Using SevenNet 0.13.0 with SevenNet-0, I determine at which biaxial strain in its plane the mean nearest-neighbour distance of NbWSe2S2 (single layer) is 2.4706 Å, to within 0.0008 Å. My calculations are restricted to the settings -1.5, -0.75, 0, +0.75 and +1.5 %, so I cannot evaluate any value in between.

I start at 0 %. The result is 2.4783 Å.
So far the value is too high. It is known that stretching a crystal usually moves its atoms apart. I therefore choose -0.75 % as the next setting and obtain 2.4742 Å.
A straight line through the last two runs reaches the target at about -1.41 %. The nearest available setting is -1.5 %, which gives 2.4704 Å.
With this the target is met, and I close the search after three runs.